Electron affinity of SiN2 (Pa-3) as a function of thickness of a film with (110) faces

For SiN2 (Pa-3), the thickness of a film with (110) faces is varied until the electron affinity lies within 0.010 eV of 5.183 eV. The electron affinity at each setting is calculated with BEEF-vdW in VASP. All calculations used structures relaxed beforehand with HSE06. Runs are available only at 4.7, 6.3, 7.9 and 9.4 Å.

We begin at 7.9 Å and obtain 5.138 eV. Too low, but one run gives no direction. A second run at 6.3 Å yields 5.189 eV. This meets the target of 5.183 eV within the allowed deviation. No further runs are needed.